This search looks for the pressure that brings the elastic constant C13 of ZnO (wurtzite) to 133.4 GPa (tolerance 2.0 GPa). Calculations use PBEsol in Quantum ESPRESSO 7.5. The available settings are limited to 0, 2, 4, 6 and 8 GPa, and the answer must be sought among these.

Starting point 0 GPa, result 112.0 GPa. First run was at the edge of the available settings, and the value fell short. That leaves only settings on one side to try. Running 2 GPa next: 122.0 GPa. Drawing a straight line through the last two points puts the target near 4.3 GPa. So next is 4 GPa: 132.3 GPa. That is within the tolerance, so the search stops here after three runs.